### Finding the share of Co replaced by Pt at which Co4Si3Ge (R3) reaches a wanted lattice parameter c

For Co4Si3Ge (R3), we ask which share of Co replaced by Pt gives a lattice parameter c of 7.993 Å, with a tolerance of 0.010 Å, and answer it with PBEsol runs in VASP. Runs can be performed at 0, 6.25, 12.5 and 25 %, but not at any intermediate setting.

We start at 6.25 %, which gives 7.783 Å. The value is below the target. A second run at 25 % is needed to find the direction, and gives 7.998 Å. This is within the tolerance, so the search ends here after two runs.